## A target mean nearest-neighbour distance among crystals of space group I-4

Which of 11 crystals of space group I-4 has a mean nearest-neighbour distance of 2.192 Å, within 0.040 Å? We calculate the mean nearest-neighbour distance with r2SCAN in VASP, one candidate after another. Each candidate comes with a known mean atomic mass, collected in the table below.

```
candidate,mean atomic mass (u)
BPS4,28.34
HfSi5N8,30.78
ZrSiGePbO8,43.93
Ga2AgAuS4,71.57
InCu2BTe4,95.39
Cd2SiSnP4,61.94
CuAg2AsS4,60.31
CaZrTiPbO6,48.24
Li2AlInTe4,83.26
Ag2HgI4,131.99
Cd2GePbAs4,100.54
```

Among crystals of space group I-4, a higher mean atomic mass mostly goes with a larger mean nearest-neighbour distance, according to earlier results. The search uses this to pick the next candidate.

1. We begin with BPS4, which gives 1.953 Å.
2. This is too low, so we turn to a crystal with a higher mean atomic mass: CaZrTiPbO6, with 48.24 u, which gives 2.095 Å.
3. From a linear estimate through the last two results, the target lies at a mean atomic mass of about 61.83 u. The closest remaining crystal, Cd2SiSnP4 (61.94 u), gives 2.368 Å.
4. A straight line through the last two results crosses the target at a mean atomic mass near 53.11 u. We therefore calculate CuAg2AsS4, whose mean atomic mass of 60.31 u is closest, and get 2.309 Å.

None of the untried candidates has a mean atomic mass between 48.24 u and 60.31 u, the range in which the results so far and the search rule place the wanted crystal. The search therefore ends after four runs without finding it. The closest value belongs to CaZrTiPbO6, at 2.095 Å.